I tried to identify which of 9 gallium vacancies has a defect formation energy matching 2.3 eV within 0.1 eV. For this I ran SevenNet-l3i5+D3(BJ) calculations in SevenNet, one candidate at a time.

Earlier calculations give the outward shift of the neighbours for every candidate. I list them below.

```
candidate   crystal structure                                                defect  mean outward shift of neighbours (Å)
Al2Ga5InN8              I-4m2            Ga vacancy (site 1 of 2), cell of 31 atoms                                 0.151
AlGa6As7                  R3m            Ga vacancy (site 2 of 6), cell of 41 atoms                                -0.304
Ga2In2Se3S               P3m1  Ga vacancy (next to 1 Ga and 3 Se), cell of 31 atoms                                 0.049
Ga5InP6                    Cm            Ga vacancy (site 4 of 5), cell of 23 atoms                                -0.296
GaBP2                     R3m                          Ga vacancy, cell of 27 atoms                                -0.284
GaAs              zinc blende                          Ga vacancy, cell of 31 atoms                                -0.305
Ga2In2SeS3               P3m1            Ga vacancy (site 2 of 2), cell of 31 atoms                                -0.539
GaAlP2                  P-4m2                          Ga vacancy, cell of 31 atoms                                -0.246
Ga4TeSeS2                P3m1            Ga vacancy (site 3 of 4), cell of 31 atoms                                -0.112
```

Among gallium vacancies, a larger outward shift of the neighbours mostly goes with a higher defect formation energy, according to earlier results. This helped me decide which candidate to try.

I started with the Ga vacancy in GaAlP2, which gave 3.2 eV. This was too high, so I chose a crystal with a smaller outward shift of the neighbours next: the Ga vacancy in AlGa6As7, whose outward shift of the neighbours is -0.304 Å. It gave 2.3 eV. This crystal matches the target of 2.3 eV within the tolerance, which ended my search.